Finding the pressure that gives Ta2SO4 (C2/m) a desired density

The question addressed here is at which pressure the density of Ta2SO4 (C2/m) reaches 5.292 g/cm³, within 0.010 g/cm³, and it is answered by PBEsol calculations in ABINIT 10.8.3. Calculations are available only at 0, 1.5, 3 and 6 GPa, so the answer can be given only in terms of these settings.

At 0 GPa, the initial run produces 5.224 g/cm³.

The present value is too low. Given that pressure raises the density, the appropriate step is towards 1.5 GPa, and the run at that setting returned 5.293 g/cm³.

The result is thus within the tolerance, which concludes the search after two runs.